## Tuning the mean nearest-neighbour distance of MgZn7Se2S6 (P3m1) by changing the biaxial strain in the (0001) plane

We searched for the biaxial strain in the (0001) plane at which MgZn7Se2S6 (P3m1) had a mean nearest-neighbour distance of 2.330 Å, allowing a deviation of 0.002 Å. All runs used PBEsol in GPAW 26.7.0. We restricted ourselves to -3, -1.5, 0, +1.5 and +3 %, because no calculations could be carried out at any other setting.

The first run, at 0 %, gave 2.340 Å. At this point the value was too high. We knew that stretching a crystal usually moves its atoms apart, so we chose -1.5 % as the next setting, on the side that this pointed to. It gave 2.330 Å. Since this was close enough to the target of 2.330 Å, no further runs were needed.